This search looked for the biaxial strain in the (100) plane that brought the density of InAlSb2 (Pmn2_1) to 4.958 g/cm³, within 0.010 g/cm³, using PBEsol calculations in VASP 6.6.1. The calculations could be set up only at the following settings: -1.5, -0.75, 0, +0.75 and +1.5 %.

The starting point was -1.5 %, where the value came out as 5.127 g/cm³. At this point the result was too high. It is known that stretching a crystal usually lowers its density, so the search moved to 0 %. This gave 5.033 g/cm³. From the last two runs, a linear estimate placed the target near +1.20 %. The closest setting that could be used was +1.5 %, where the value was 4.934 g/cm³. The target was enclosed by the results at 0 % and +1.5 %, and +0.75 %, lying between them, came next. The value there was 4.984 g/cm³. The search closed with no setting inside the tolerance. The results for +0.75 % and +1.5 %, two neighbouring settings, lay on either side of 4.958 g/cm³. Of these, +1.5 % was closer, giving 4.934 g/cm³. A linear estimate put the target at roughly +1.14 %.